Point defects in crystals that contain tin: selection by change in volume per atom

Candidates are drawn from 9 point defects in crystals that contain tin, and for each in turn the change in volume per atom is calculated with r2SCAN+D3(BJ) in VASP 6.6.1. The aim is a value of -0.83 %, within 0.10 %.

Values of the distance to the site's neighbours from earlier calculations are given for each candidate in the table below.

| candidate | crystal structure | defect | mean distance to neighbours (Å) |
|---|---|---|---|
| SnSeS | Pm | 25% I | 3.069 |
| TiSnSe2S2 | P3m1 | Ta-doped, cell of 24 atoms | 2.537 |
| SnO | P4/nmm | Bi-doped, cell of 32 atoms | 2.253 |
| Sn4TeSe4S3 | P3m1 | 16.7% As | 2.782 |
| ZrSnSe4 | P-3m1 | In-doped, cell of 24 atoms | 2.740 |
| TiSnS4 | P-3m1 | V-doped, cell of 24 atoms | 2.419 |
| PtSn2S6 | C2/m | P-doped, cell of 27 atoms | 2.490 |
| GeSnS4 | P3m1 | 6.25% Cl | 2.656 |
| CuAu2Sn3 | Cmc2_1 | 16.7% As | 2.761 |

Among point defects in crystals that contain tin, a larger distance to the site's neighbours has mostly gone with a larger change in volume per atom in earlier results, and the choice is guided by this. The search begins with SnSeS with 25% I, which gives 7.97 %. The result exceeds the target. The next candidate is therefore V-doped TiSnS4, whose distance to the site's neighbours is smaller at 2.419 Å, and it yields -0.84 %. That result is within the tolerance, and this crystal is therefore the one sought.